### Search of crystals of space group P2_1/c for a given band gap

This search looks for a crystal among 11 crystals of space group P2_1/c whose band gap comes to 0.73 eV, to within 0.10 eV. Each is calculated in turn with PW91 in GPAW. These calculations start from structures relaxed with PBEsol.

Known mean atomic mass for each candidate:

| candidate | mean atomic mass (u) |
|---|---|
| ZrSe2 | 83.1 |
| SnTe2O6 | 52.2 |
| GeTe2O6 | 47.1 |
| CuTe2I | 111.4 |
| FeAsS | 54.3 |
| ZrO2 | 41.1 |
| SiTe2O6 | 42.1 |
| WS2 | 82.7 |
| OsAsS | 99.1 |
| ZrS2 | 51.8 |
| TiTe2O6 | 44.3 |

Earlier results for crystals of space group P2_1/c show that a higher mean atomic mass mostly comes with a smaller band gap. This guides the choice of candidate. Starting with SnTe2O6, the band gap comes out as 3.73 eV. Result too high. Next candidate OsAsS, mean atomic mass 99.1 u, higher than before. Result 1.24 eV. Straight-line estimate for mean atomic mass: 108.7 u. Of the remaining crystals, CuTe2I (111.4 u) comes closest. Result 0.72 eV. Target met. This crystal ends the search after three runs.